For Ti4CN3 (Cmmm), the question is which biaxial strain in the (100) plane gives a density of 5.258 g/cm³ within 0.007 g/cm³. It is answered with SevenNet-l3i5 calculations, run in SevenNet. Runs are possible at -1, -0.5, 0, +0.5 and +1 %, and not at any setting in between.

The first run, at 0 %, gives 5.222 g/cm³. Here the value is too low, and stretching a crystal usually lowers its density. This points to −1 % as the next setting, which yields 5.289 g/cm³.

Drawing a straight line through the two latest points puts the target at roughly −0.54 %. At −0.5 %, the nearest available setting, the result is 5.255 g/cm³. The target, 5.258 g/cm³, is reached within the tolerance, so the search ends.